Our goal is to find, among 12 films that contain tellurium, a crystal with an electron affinity of 3.77 eV, to within 0.04 eV. The electron affinity is calculated with LDA in GPAW, one candidate at a time.

The table below lists the band gap for each candidate, taken from earlier calculations.

```
candidate             crystal structure                     film  band gap (eV)
Cd3Te2S(10-10)                        –   12 Å, S at the surface          0.912
ZnHg2Te2Se(010)                       –  13 Å, Se at the surface          0.413
ZnHgTeSe(11-20)                     R3m                    4.2 Å          1.751
Zn5Be15Te2S18(11-20)                  –   9 Å, Te at the surface          2.219
Pb3TeSeS(11-20)                    P3m1                    8.6 Å          0.928
Cd3Te2Se(11-20)                    P3m1                    4.5 Å          1.857
ScIn3Te4(100)                     I-42m                    8.3 Å          0.598
Hg2TeSe(11-20)                     P3m1                    8.9 Å          0.746
BaCuTeF(100)                     P4/nmm                    4.3 Å          0.816
CdTe(10-10)                    wurtzite                   11.8 Å          1.162
Zn2TeSe(11-20)                     P3m1                    8.2 Å          1.916
Ag2HgSiTe4(100)                   I-42m                    6.2 Å          0.882
```

We can use a trend from earlier results: among films that contain tellurium, when the band gap goes up, the electron affinity mostly goes down. So when the electron affinity should be smaller, we pick a candidate whose band gap is larger. We start with ZnHg2Te2Se(010), and its electron affinity comes out as 4.79 eV. The result exceeds the target, so a larger band gap is needed. ZnHgTeSe(11-20) has 1.751 eV and gives 3.83 eV. From the last two results, a straight line says we need a band gap of roughly 1.835 eV. Among the remaining crystals, Cd3Te2Se(11-20) is nearest with 1.857 eV. Its result is 3.73 eV. This is the crystal we were looking for, so the search ends here.